The task is to find the pressure at which the density of NiMo6S8 (R-3) reaches 6.15 g/cm³, within 0.04 g/cm³. PET-OMat-S calculations in UPET provide the answer. We can run calculations only at 0, 4, 8 and 12 GPa.

The first run, at 4 GPa, gives 5.81 g/cm³.

The current result is too low, and pressure raises the density. The search therefore tries 8 GPa next and obtains 6.04 g/cm³.

Progress is in the right direction but insufficient, so we push on to 12 GPa. This gives 6.24 g/cm³.

The available settings do not include one that hits the target. Settings 8 GPa and 12 GPa are adjacent and their results enclose 6.15 g/cm³, but both miss the tolerance. Setting 12 GPa gives the closer value, 6.24 g/cm³. A straight line through the two results crosses the target at about 10.2 GPa.